**Co4Rh (Immm): finding the share of Co replaced by Ni that gives the wanted net spin moment per atom**

We want the net spin moment per atom of Co4Rh (Immm) to be 1.09 μB, give or take 0.04 μB. The setting we change is the share of Co replaced by Ni. Each run is a PBEsol calculation in VASP 6.6.1. Only a fixed set of settings can be run: 0, 25, 50, 75 and 100 %.

The first try is at 0 %, and it gives 1.45 μB. Since the first setting was at the end of the list and gave a value that is too high, the remaining settings all lie on one side. We take 50 %. The result is 1.09 μB. Good, that is within the tolerance. No more runs are needed.